Finding a wanted maximum zone-centre phonon frequency without LO shift among crystals with the rock-salt structure

Among 11 crystals with the rock-salt structure, I searched for one with a maximum zone-centre phonon frequency without LO shift of 141.9 cm⁻¹, within 10.0 cm⁻¹. The calculations used PBEsol in the unnamed code, one candidate per run.

From earlier calculations we have the bulk modulus for each candidate:

```
candidate  bulk modulus (GPa)
HfC                     249.2
LaTe                     62.1
LaAs                     71.2
BaS                      46.5
GaN                     232.2
LaSe                     77.7
YSe                      87.5
ScSb                     72.4
TiC                     268.5
YSb                      65.8
ScAs                     93.1
```

Earlier results for crystals with the rock-salt structure show that those with a higher bulk modulus mostly have a higher maximum zone-centre phonon frequency without LO shift. I used that to choose among the candidates.

LaSe came first. Its maximum zone-centre phonon frequency without LO shift is 187.7 cm⁻¹. The result is above the target. I moved to a crystal with a lower bulk modulus, BaS with 46.5 GPa. It comes out at 145.0 cm⁻¹. That settles it, after two runs in total.